Crystals that contain nitrogen: screening for a given bulk modulus

The question is which of 14 crystals that contain nitrogen has a bulk modulus of 230.2 GPa, within 7.0 GPa. I calculated candidates one at a time using SevenNet-l3i5 in SevenNet.

The table below gives the formation energy of each candidate, taken from earlier calculations.

| candidate | structure | formation energy (eV/atom) |
|---|---|---|
| Sc2AlN3 | P-3m1 | -1.651 |
| Nb7WCN5 | Amm2 | -0.738 |
| Al3In5P4N4 | Cm | -0.216 |
| Zr2Hf2C3N | R-3m | -1.183 |
| Si3Ge3N8 | C2 | -0.531 |
| SiGe2Sn3N8 | Pm | 0.039 |
| In6As4PN | Pmm2 | -0.122 |
| Sc2AlIn3N6 | Pm | -0.632 |
| CdSnN2 | P3m1 | 0.344 |
| Sn3N4 | P31c | 0.266 |
| GaN | zinc blende | -0.506 |
| Sc2AlGaInN5 | C2/m | -0.912 |
| Zr2HfNbN4 | I-4m2 | -1.548 |
| YSc2In2N5 | Cmmm | -0.960 |

For crystals that contain nitrogen, earlier results point to a pattern: a higher formation energy usually comes with a lower bulk modulus. That is what I went by here.

First candidate: Sc2AlIn3N6, with 178.0 GPa. That is too low, so next is a crystal with a lower formation energy: Zr2Hf2C3N, with -1.183 eV/atom. It gives 231.6 GPa. Zr2Hf2C3N, at 231.6 GPa, meets the target.